# Locating the pressure that yields a desired effective hole mass for Rb2SeI3Cl3 (R3m)

The aim is an effective hole mass of 0.685 mₑ (tolerance 0.004 mₑ) for Rb2SeI3Cl3 (R3m), to be reached by varying the pressure. Calculations use PBEsol in GPAW. No setting other than 0, 2, 4 and 6 GPa can be sampled.

The search begins at 0 GPa, with a result of 0.865 mₑ. The first run used a setting at one end of the available range and gave a value above the target, so only settings on one side remain. The next run, at 4 GPa, gives 0.686 mₑ. The search is complete after two runs, since this value matches the target within the tolerance.